# Finding the strain along [110] under uniaxial stress at which Ge3N4 (I-43d) reaches a target band gap

I looked for the strain along [110] under uniaxial stress that brings the band gap of Ge3N4 (I-43d) to 1.77 eV, within 0.01 eV, using PBEsol in VASP 6.6.1 and trying one setting after another. Bear in mind that the calculations can be set up at -2.4, -1.2, 0, +1.2 and +2.4 % and at no other settings.

The first setting was +2.4 %, with a result of 1.65 eV. Since the starting run sat at the extreme end of the range and its result was already too low, the search could only move the other way. I tried 0 % next and got 1.86 eV. Drawing a straight line through the last two results puts the target at roughly +1.0 %. The closest setting I could use was +1.2 %, and there the result was 1.77 eV. Since this lies within the tolerance, the search was complete after three runs.